## Picking a crystal with a set electron affinity from single layers

Which of these 8 single layers has an electron affinity of 5.273 eV, give or take 0.050 eV? One candidate at a time, HSE03 calculations in VASP answer that. All calculations start from structures already relaxed with PBEsol. From earlier calculations, the band gap of each candidate is already known:

| candidate | band gap (eV) |
|---|---|
| Sc2Se3 | 2.004 |
| HfPtSe2S2 | 1.034 |
| SbAsTe2Se | 0.909 |
| GeSnSb4Se8 | 0.582 |
| ZrTi3Se4S4 | 0.157 |
| Sn3Se3S2O | 1.785 |
| GeSnSe3S | 0.744 |
| SnCl2 | 2.992 |

Going by earlier results for single layers, those with a larger band gap mostly have a smaller electron affinity. This guides which one to try. For GeSnSb4Se8, the first candidate, the calculation gives 4.742 eV. Since the result is below the target, I picked ZrTi3Se4S4, with a smaller band gap of 0.157 eV, and got 5.302 eV. It falls within the tolerance, so the crystal has been found.